For GeSnO4 (Cmmm), the strain along [001] under uniaxial stress is to be found at which the band gap equals 2.216 eV to within 0.010 eV. The question is answered by calculations with HSE06@PBE, using GPAW. The crystal structures had been relaxed with PBE before these calculations. No settings other than 0, +1, +2 and +3 % were considered in the calculations.

The value obtained in the first run, at 0 %, is 2.368 eV. The extreme setting used first gave too high a value. Consequently, only the settings on one side were left to be tried, and the run with +2 % followed, yielding 2.217 eV. The target 2.216 eV is thereby reached within the tolerance, and no further runs were made.